**Biaxial strain in the (11-20) plane as a control parameter for the density of Ba6In5N (R-3c)**

For Ba6In5N (R-3c), the biaxial strain in the (11-20) plane is sought at which the density comes to 5.44 g/cm³, with a tolerance of 0.01 g/cm³. Each run is a PBE calculation in VASP. Calculations are available only at -3.6, -2.4, -1.2 and 0 %.

Beginning at −1.2 %, the calculation returns 5.37 g/cm³. It is known that stretching a crystal usually lowers its density. Given a result that is too low, the search continued with −3.6 %, which gave 5.51 g/cm³. From a linear estimate through the last two points, the target lies at about −2.4 %. The next run therefore uses −2.4 % and gives 5.44 g/cm³. This result, 5.44 g/cm³ at −2.4 %, meets the target of 5.44 g/cm³, so the search ends after three runs.